**The pressure at which ZrTeH2O6 (R-3) reaches a given lattice parameter c**

To find the pressure at which ZrTeH2O6 (R-3) has a lattice parameter c of 14.552 Å (within 0.020 Å), calculations were run with PET-MAD-S 1.6 using UPET. The settings covered by the runs are 0, 4, 8 and 16 GPa. No other settings can be checked with this data.

Starting at 8 GPa, the calculation gives 14.446 Å. Because pressure usually shortens the lattice parameters, a value that is too low tells us which side to search next. The next setting is 4 GPa, with a result of 14.554 Å. The result is within the tolerance, so the search stops here. An interpolation between the runs puts the setting for exactly 14.552 Å at about 4.07 GPa.